**Searching among crystals of space group P2/m for a chosen bulk modulus**

Goal: find which of 14 crystals of space group P2/m has a bulk modulus of 89.0 GPa, within 5.0 GPa. We calculate the bulk modulus one candidate at a time with PET-OMat-S in UPET. Earlier calculations supply the volume per atom of the candidates. They appear in the following table.

| candidate | volume per atom (Å³) |
|---|---|
| Li4ScNbN4 | 9.7 |
| Co2Ni4PdPt | 12.1 |
| Ti3Al6Ni2W | 14.7 |
| MgReS4 | 17.9 |
| Lu2Fe3Ru3Si4 | 14.8 |
| CsRbCdSnI6 | 45.5 |
| Al5Ni | 14.9 |
| Al5Cu2Ru3 | 13.4 |
| Sn6TeSe2S3 | 27.3 |
| Fe2CoCu | 11.5 |
| CoCu | 11.3 |
| CoNiCuAgSn4 | 19.3 |
| SrCaMg4Sb4 | 29.8 |
| TiPdTe2S2 | 23.1 |

Among crystals of space group P2/m, a larger volume per atom mostly goes with a lower bulk modulus, according to earlier results. The search uses this to pick candidates.

The calculation for Lu2Fe3Ru3Si4, our first pick, gives 160.2 GPa.

Too high. We pick Sn6TeSe2S3 with a larger volume per atom of 27.3 Å³ and obtain 48.7 GPa.

We fit a straight line to the last two results and find a volume per atom of about 22.8 Å³. Among the rest, TiPdTe2S2 (23.1 Å³) is nearest. It gives 32.9 GPa.

This does not fit the rule of thumb: TiPdTe2S2 lands further from the target. Other things besides the volume per atom matter, so we keep searching. We need a higher value and turn to Al5Ni, with a smaller volume per atom of 14.9 Å³. It returns 98.3 GPa.

That is too high, so we move to a crystal with a larger volume per atom: MgReS4, at 17.9 Å³. It gives 87.5 GPa.

That settles it. This crystal is the one sought, found after five runs.